Finding the biaxial strain in the plane normal to [001] at which CsPbBr3 (cubic perovskite) reaches a target energy above the undeformed crystal

The goal is an energy above the undeformed crystal of 7.8 meV/atom for CsPbBr3 (cubic perovskite), within 0.6 meV/atom, by adjusting the biaxial strain in the plane normal to [001]. The runs below were done with PBE in the unnamed plane-wave code. The set of settings is fixed at -3, -2.4, -1.8, -1.2 and -0.6 %, and runs outside that set are not possible.

I started at -0.6 %, which gives 0.5 meV/atom. Here it helps to recall that the energy rises as the crystal is deformed further. The value is currently too low, so the next run uses -1.2 % and gives 1.9 meV/atom. The direction was right, but the step was too short. At -2.4 % the result is 8.0 meV/atom. This result is close enough to 7.8 meV/atom, and the search ends after three runs.